### Matching a target electron affinity within a set of sheets that contain sulfur

The question addressed is which of 12 sheets that contain sulfur reaches an electron affinity of 5.58 eV, within 0.05 eV. The electron affinity is obtained candidate by candidate from LDA calculations in GPAW. Structural relaxation was carried out beforehand with a different method, PBE+D3(BJ).

For each candidate, the band gap is available from earlier calculations. The values are as follows.

```
candidate                  form  band gap (eV)
HfS2         parallel, S over S           0.88
HfS3               single layer           0.88
Bi4Te4SeS              2 layers           0.53
ZrHf2Se4S2         single layer           0.42
AsPS3                  4 layers           1.60
PtS2        parallel, S over Pt           1.08
HfTiS4             single layer           0.23
Sb2SeSI2               2 layers           1.32
GeSnS4                 3 layers           0.75
BiSbS3       parallel, S over S           0.68
MoS2               single layer           1.78
ZrHf2Se3S3             2 layers           0.41
```

Since earlier results for sheets that contain sulfur show a smaller electron affinity mostly where the band gap is larger, the candidates are chosen with this in view.

The first calculation, for AsPS3, gives 3.93 eV. This is too low, so a crystal with a smaller band gap is taken next. The choice is HfTiS4, with a band gap of 0.23 eV, and it gives 5.94 eV. A straight line through the last two results puts the target at a band gap of about 0.48 eV. Of the remaining candidates, Bi4Te4SeS comes closest, at 0.53 eV, and gives 4.63 eV. A linear estimate from the two latest results gives a band gap of approximately 0.31 eV. Of the candidates not yet calculated, ZrHf2Se3S3 lies nearest at 0.41 eV, and it yields 5.54 eV. This result matches the target within the tolerance, so the crystal is the one being looked for. The search required four runs.